Here the target is a density of 3.663 g/cm³ for MgO (rock salt), within 0.006 g/cm³, and the quantity we vary is the biaxial strain in the (001) plane. Calculations are done with PET-MAD-S 1.6+D3(BJ) in UPET 0.3.1. Keep in mind that calculations are available only at -0.8, 0, +0.8 and +1.6 %, so the answer has to be one of these settings.

A first run at +1.6 % gives 3.576 g/cm³. So far the result is too low. Recall that stretching a crystal usually lowers its density. Following that, we try 0 % next and obtain 3.661 g/cm³. That is close enough to the target of 3.663 g/cm³, and the search ends after two runs.